Calculations with PBE+D3(BJ) in VASP are used to determine the share of Se replaced by S at which Se (P3_221) has a density of 4.31 g/cm³, within 0.20 g/cm³. Runs can be carried out at 0, 33.3, 66.7, 83.3 and 100 %, and at no other settings.

At 66.7 %, the initial calculation yields 3.34 g/cm³. Because the value falls short of the target and one run gives no direction, the next calculation is made at 33.3 %, with the result 4.40 g/cm³. Since the target of 4.31 g/cm³ is met within the tolerance, the search stops here.